Adjustment of strain along [001] under uniaxial stress to obtain a given volume per atom in Si3Ge2PbC2 (Cmm2)

Calculations with PBE in VASP are used to identify the strain along [001] under uniaxial stress that brings the volume per atom of Si3Ge2PbC2 (Cmm2) to 17.10 Å³, within 0.01 Å³. Results can be obtained at -3, -2, -1 and 0 %, and at no other settings.

The starting point is -1 %, which gives 17.27 Å³. The result so far is too high. The relation that stretching a crystal usually gives it more volume determines the side on which the search continues, and the calculation at -2 % yields 17.18 Å³.

Drawing a straight line through the two most recent runs gives an estimate of about -2.9 %. Of the available settings, -3 % lies nearest, and the run there gives 17.10 Å³. The value falls within the accepted tolerance, which brings the search to an end after three runs.